Setting the Fermi velocity of Fe2NiRu (P4/mmm) by varying the strain along [001] under uniaxial stress

We determine the strain along [001] under uniaxial stress at which Fe2NiRu (P4/mmm) has a Fermi velocity of 1.978 ×10⁵ m/s. The tolerance is 0.010 ×10⁵ m/s. Calculations use RPBE as implemented in the unnamed plane-wave code. The crystal structures were relaxed beforehand with PBEsol. Calculations are available only at 0, +1, +2 and +3 %.

We start at 0 %. This gives 2.275 ×10⁵ m/s. The opening run, at an extreme setting, returns too high a value. This leaves settings on one side only. With +1 %, the result is 2.164 ×10⁵ m/s. Fitting a straight line to the last two points gives roughly +2.7 %. The nearest setting we can use is +3 %. It returns 1.985 ×10⁵ m/s. The target, 1.978 ×10⁵ m/s, is thus met within the tolerance. In total the search took three runs.